Progress on finding the share of Si replaced by Ge that gives NiSi2 (fluorite) the wanted mean nearest-neighbour distance

The question for this part of the work was at what share of Si replaced by Ge the mean nearest-neighbour distance of NiSi2 (fluorite) comes to 2.4213 Å, within 0.0060 Å. We answered it with PET-OMAD-S calculations in UPET. Only the settings 0, 37.5, 50, 75 and 100 % were available for runs, and no values between them have been computed.

The search opened with a run at 50 %, which gave 2.3949 Å. As the value fell short of the target and one point could not show the way, we added a run at 100 %, which returned 2.4536 Å.

A straight line through the last two runs reaches the target at about 72 %. The nearest available setting is 75 %, and the run there gave 2.4242 Å. The result matches the target of 2.4213 Å within the tolerance, and with three runs made the search was finished.

The table below lists all runs described so far, in the order in which they were made.

| share replaced (%) | mean nearest-neighbour distance (Å) |
|---|---|
| 50 | 2.3949 |
| 100 | 2.4536 |
| 75 | 2.4242 |